Band gap across crystals that contain lithium: finding a suitable candidate

We look among 12 crystals that contain lithium for one with a band gap of 1.937 eV, to within 0.200 eV. Each candidate is calculated separately with LDA in Quantum ESPRESSO.

The table below gives the known mean atomic mass of each candidate.

| candidate | mean atomic mass (u) |
|---|---|
| LiIn2Pt (Heusler) | 108 |
| Li3AlGa2O6 (C2/m) | 24 |
| KLi2BN2 (I4/mmm) | 15 |
| Li2InAu (F-43m) | 81 |
| Li5InTeN2 (P4/mmm) | 34 |
| LiAg2Ge (Heusler) | 74 |
| Li2Al2SiGe (P-4m2) | 28 |
| Li2Si2O5 (Ccc2) | 17 |
| Li2Ge2O5 (Ccc2) | 27 |
| Li4HgRh2Si (R3m) | 58 |
| Li4Zn4As3P (P-43m) | 45 |
| Li2TaNbN4 (C2/m) | 43 |

We rely on a trend seen earlier for crystals that contain lithium: where the mean atomic mass is higher, the band gap is mostly smaller. This helps decide which candidate comes next.

Starting with Li2Al2SiGe, we obtain 0.000 eV. Since the value is too low, the next choice is Li2Si2O5, whose mean atomic mass of 17 u is lower. It yields 5.253 eV. According to a straight line through the two most recent results, the target corresponds to a mean atomic mass of about 24 u. The candidate closest to this value is Li3AlGa2O6, with 24 u, and it produces 4.798 eV. To bring the value down toward the target, we try a higher mean atomic mass. Li2Ge2O5, at 27 u, gives 3.474 eV. After four runs, the search stops here without a match. To meet the target of 1.937 eV, the mean atomic mass would need to lie between 27 u and 28 u, and no untried candidate has a value in that window. The nearest we came was Li2Ge2O5, with 3.474 eV.